We now ask which of 14 films with (110) faces has a surface energy of 2.8 J/m², within 0.1 J/m², calculating the surface energy for one candidate at a time with PBE in the unnamed plane-wave code.

The following table summarises the mean nearest-neighbour distance for all candidates, as obtained in earlier calculations.

```
candidate	crystal structure	film	mean nearest-neighbour distance (Å)
MgZnSe2(110)	P4/mmm	10.9 Å	2.60
InAgSe2(110)	I-42d	6.6 Å	2.58
LaSb2(110)	Cmce	6.7 Å	3.07
MgHgS2(110)	P4/mmm	8.1 Å	2.64
CoAu(110)	P4/mmm	5.9 Å	2.67
In2TeSe(110)	P4/mmm	9.2 Å	2.92
HfTa2Mo2C5(110)	C2/m	5.9 Å	2.03
SnS2(110)	I-42d	15.2 Å	2.39
Fe3CoNi2(110)	Pmmm	4.1 Å	2.37
CuAuPtRu(110)	Pmm2	6.7 Å	2.64
Sr2SnBiP2(110)	P4mm	6.3 Å	2.69
NbN(110)	zinc blende	8.4 Å	1.98
Pb6Te2SeS3(110)	P2/m	7.6 Å	2.80
HfSi2(110)	Cmcm	7.1 Å	2.52
```

Our choice is guided by earlier results for films with (110) faces, in which a larger mean nearest-neighbour distance mostly went along with a lower surface energy.

The search opens with Fe3CoNi2(110), whose calculated surface energy is 2.1 J/m². As the last result is too low, we pick HfTa2Mo2C5(110), whose mean nearest-neighbour distance of 2.03 Å is smaller, and find 2.8 J/m². That falls within the tolerance, so the search ends here with this crystal after two runs.